## Matching a required electron affinity within sheets that contain tellurium

For 8 sheets that contain tellurium, the electron affinity is computed one by one with PBEsol+D3 using GPAW, until a value of 4.52 eV within 0.03 eV is found. The calculations were performed on structures previously relaxed at the r2SCAN+D3(BJ) level.

For each candidate, the band gap from earlier calculations is given in the table below.

```
candidate,form,band gap (eV)
Bi2Sb2Te5Se,3 layers,0.29
GaIn5Te3Se3,single layer,1.44
BiSbTeSe2,single layer,0.83
Sb4Te5Se,2 layers,0.34
GaTe,single layer,1.49
In2Te5,single layer,1.09
Sn3TeSe8,2 layers,0.24
In2TeSe,2 layers,0.78
```

Earlier results for sheets that contain tellurium show that a larger band gap mostly goes with a smaller electron affinity. This is used to guide the choice of candidates. The first candidate is Sn3TeSe8, and its electron affinity comes out as 5.27 eV. As the value lies above the target, In2Te5 is selected, having a larger band gap of 1.09 eV. It gives 3.92 eV. By a straight line through the last two points, the target lies near a band gap of 0.71 eV. In2TeSe, with 0.78 eV, comes closest and gives 4.44 eV. As the value lies below the target, Sb4Te5Se is selected, having a smaller band gap of 0.34 eV. It gives 4.51 eV. This is the crystal that was sought, and the search ends after four runs.